### Search over share of La replaced by Y for a target band gap in LaCl3 (P6_3/m)

For LaCl3 (P6_3/m) we set out to find the share of La replaced by Y at which its band gap reaches 6.24 eV, within 0.05 eV, by calculation with PBE0@PBE in GPAW 26.7.0. Structural relaxation had already been carried out with PBE before these values were calculated. Our runs are restricted to 0, 25, 50, 75 and 100 %, which means any answer must come from among these points.

The search opened with a run at 50 %, which gave 7.00 eV. The result lay too high. To learn which way to move, we ran a second calculation at 100 %, giving 6.23 eV. That is close enough to the target of 6.24 eV, and no further runs were needed.